### Searching crystals of the NiAs type for a given volume per atom

The search covers 16 crystals of the NiAs type and seeks a volume per atom of 8.7 Å³, within 0.7 Å³. Each step is one PBEsol calculation in SIESTA 5.4.2. Already known for every candidate is its mean atomic mass:

```
candidate,mean atomic mass (u)
HfSe,128.7
AsTe,101.3
NiS,45.4
TiSi,38.0
AlN,20.5
SnSe,98.8
PtBi,202.0
PtSb,158.4
ScTe,86.3
ScS,38.5
MnSb,88.3
ZnSe,72.2
CoS,45.5
ZrSe,85.1
SiC,20.0
AuHg,198.8
```

Earlier results for crystals of the NiAs type show that those with a higher mean atomic mass mostly have a larger volume per atom. This guides the choice.

Starting with NiS, the calculation gives 12.7 Å³. To lower the result, the next crystal has a lower mean atomic mass: SiC, 20.0 u, giving 8.5 Å³. This matches the target of 8.7 Å³, so this crystal is the one sought. The search ends after two runs.